This search looked for a crystal among 14 crystals of the CsCl type with a bulk modulus of 90.88 GPa, within 7.00 GPa. The bulk modulus was computed one candidate at a time, with r2SCAN in GPAW. From earlier calculations, the mean nearest-neighbour distance of every candidate was already known. These values are listed below.

```
candidate,mean nearest-neighbour distance (Å)
ScCu,2.807
LiZn,2.646
ZrZn,2.877
RbAu,3.551
ScAg,2.959
LuZn,2.994
ScAu,2.934
CsF,3.147
ZnRh,2.598
MgAg,2.865
ZnIr,2.603
LuMg,3.216
GaCo,2.470
TaFe,2.660
```

Earlier results showed a trend for crystals of the CsCl type: those with a larger mean nearest-neighbour distance mostly had a lower bulk modulus. This guided which candidate was tried.

The first calculation was for GaCo, and the result was 216.23 GPa.

This was too high, so a crystal with a larger mean nearest-neighbour distance was chosen next: ScAg, whose mean nearest-neighbour distance was 2.959 Å. It gave 89.36 GPa.

The result was within the tolerance, so this crystal was the one looked for.